Finding the biaxial strain in the (10-10) plane that gives TaCuN2 (R-3m) a chosen in-plane stress

The goal is the biaxial strain in the (10-10) plane at which TaCuN2 (R-3m) has an in-plane stress of −8.59 GPa, to within 0.80 GPa. Each run uses PBE in GPAW. Calculations can be done for -1.6, -0.8, +0.8 and +1.6 % and for no other setting.

We start at −0.8 % and get −3.92 GPa.

So far the result is too high. We know that more stretching needs more tensile stress. That points to −1.6 %, which gives −8.07 GPa. That is within the tolerance, so no further run is needed. Total: two runs.